**Finding the share of Ge replaced by Hf that gives GeSnN2 (Ima2) a chosen band gap**

We want the share of Ge replaced by Hf at which GeSnN2 (Ima2) has a band gap of 1.44 eV, give or take 0.04 eV, and find it with LDA in VASP. Any answer must be taken from the settings that can actually be run, which are 0, 25, 50, 75 and 100 %.

A first calculation at 50 % yields 1.12 eV.

That is too low, and a single run does not show which way to go, so a second run is made at 100 %. It gives 1.44 eV.

That is close enough to the target of 1.44 eV, and the search stops after two runs.